Setting the volume per atom of BiO2 (C2/c): a search over strain along [100] under uniaxial stress

Target: a volume per atom of 14.079 Å³ for BiO2 (C2/c), within 0.008 Å³. Variable: strain along [100] under uniaxial stress. Method: PBEsol in the unnamed plane-wave code. The available settings are limited to -2.4, -1.6, -0.8 and 0 %.

At 0 % the result is 14.126 Å³. Current result: too high. Because stretching a crystal usually gives it more volume, the search moves to -0.8 %. Result: 14.076 Å³.

The target is 14.079 Å³, and this result is within tolerance. The search ends after two runs. By interpolation, the value 14.079 Å³ is reached at about -0.752 %.